**Selecting among crystals that contain rhenium by density**

Task: find which of 11 crystals that contain rhenium has a density of 18.398 g/cm³, within 0.500 g/cm³. Density is calculated one candidate at a time with PBEsol in the unnamed code. Candidates and their mean atomic mass, known beforehand:

| candidate | structure | mean atomic mass (u) |
|---|---|---|
| Re3W | P4/mmm | 186 |
| ReGe2 | I4/mmm | 110 |
| ReW6Mo | P2/m | 173 |
| NbRe2 | I4/mmm | 155 |
| Ni2ReSn | Heusler | 106 |
| Ba2LiReO6 | Fm-3m | 56 |
| ReB2 | P6_3/mmc | 69 |
| MnReGe2 | P2_1 | 97 |
| Sr2LiReO6 | P4/mmm | 46 |
| CrRe2MoO12 | I4/mmm | 45 |
| NbRe | Cmme | 140 |

For crystals that contain rhenium, earlier results link a higher mean atomic mass to a higher density in most cases. This trend guides which candidate comes next.

Ni2ReSn is calculated first and gives 12.874 g/cm³.

NbRe2 follows, chosen for its higher mean atomic mass of 155 u. Result: 16.596 g/cm³.

A straight line through the last two results puts the target at a mean atomic mass of about 179 u. Closest among those left is ReW6Mo (173 u), which gives 18.534 g/cm³.

The result lies within the tolerance, so the search stops at this crystal.